Target: a mean nearest-neighbour distance of 2.5020 Å for SiGe2Sn (R3m), within 0.0010 Å, to be reached by adjusting the biaxial strain in the (0001) plane. Runs use GFN1-xTB in tblite 0.8.0. Runs are possible only at 0, +1, +2 and +3 %.

The first run, at 0 %, gives 2.4812 Å.

Stretching a crystal usually moves its atoms apart. With the current value too low, that points to +1 %, which gives 2.4880 Å.

The last two runs give a linear estimate of about +3.1 %. Nearest available: +3 %, with 2.5022 Å.

Close enough to 2.5020 Å, and the search stops here.

The runs, in the sequence they were carried out:

```
strain (%)  mean nearest-neighbour distance (Å)
0                                        2.4812
1                                        2.4880
3                                        2.5022
```